The goal here is to find the biaxial strain in the (001) plane at which ZrAl2O5 (Cmcm) has a minimum direct gap of 6.267 eV, within 0.010 eV. We answer this with HSE03, using the unnamed code. The structures used here come from an earlier relaxation with r2SCAN, not with the method of the present calculations. The set of allowed settings is limited to 0, +1, +2 and +3 %.

We start at 0 %. This gives 6.371 eV.
The first run was made at an extreme setting, and the result was above the target. This leaves settings on one side only. We therefore try +1 % next and obtain 6.329 eV.
The last step went the right way but not far enough. The next run goes further, to +3 %, and gives 6.174 eV.
A linear estimate from the last two runs puts the target near +1.8 %. The nearest setting we can use is +2 %. It gives 6.271 eV.
With this result close enough to 6.267 eV, the search ends after four runs.